The question in this part is which of 13 crystals that contain nitrogen has a Young's modulus of 299 GPa, within 20 GPa, where the Young's modulus is calculated for one candidate at a time with PET-OMat-S in UPET. Earlier calculations provide the formation energy of all the candidates, and these values are collected in the following table.

```
candidate,structure,formation energy (eV/atom)
ScGa2InN4,Pm,-0.6298
Al2PN,R3m,-0.6984
In4B4AsP3N4,P3m1,-0.1387
Zr4In2CN,P-3m1,-0.9340
TiNb3N4,P-6m2,-1.2470
InAlN2,R-3m,-0.3658
Ta2NbCN2,P3m1,-0.9200
Al4Ga4AsN7,Pm,-0.7075
Sc6Al3Ga2InN12,P-1,-1.2024
Nb3GeN,Cmcm,-0.7390
HfTi2N,Cmmm,-1.0275
CrFeCN,P3m1,0.0289
Al2Sb6PN7,Cm,0.1414
```

For crystals that contain nitrogen, earlier results indicate that a higher formation energy usually goes together with a lower Young's modulus. This helped in deciding which candidate to try.

1. I started with HfTi2N, and its Young's modulus comes out as 202 GPa.
2. Because the last result is too low, TiNb3N4 was taken next, as its formation energy of -1.2470 eV/atom is lower, and the calculation gives 484 GPa.
3. Drawing a straight line through the last two results, the target would be reached at a formation energy of about -1.1030 eV/atom, so the nearest remaining candidate, Sc6Al3Ga2InN12 (-1.2024 eV/atom), was calculated next and gives 286 GPa.

This value is sufficiently close to the target, so this crystal is the one the search was aiming for.